Finding the biaxial strain in the (0001) plane that gives YScGaN3 (P3m1) a target band gap

For YScGaN3 (P3m1) we ask which biaxial strain in the (0001) plane gives a band gap of 0.876 eV within 0.006 eV. The answer comes from a series of revPBE calculations carried out in PySCF 2.15.1. The crystal structures were relaxed beforehand with a different method, PBE. We can only run the calculation at the following settings: -3, -2, -1 and 0 %.

At -3 %, the starting point, the result is 0.777 eV. With the first run at one end of the range giving too low a value, the search can only continue toward the other end. The next step is -2 %, which yields 0.825 eV. Fitting a straight line through the last two results gives about -0.9 %. The next run is at -1 %, as close as we can get, and it gives 0.861 eV. We moved in the right direction, just not far enough. The next run, at 0 %, gives 0.892 eV. The target of 0.876 eV falls between the results for -1 % and 0 %, but both miss it by more than the tolerance. Of the two, -1 % is closer, giving 0.861 eV. Interpolating linearly between them, we would reach 0.876 eV at about -0.5 %.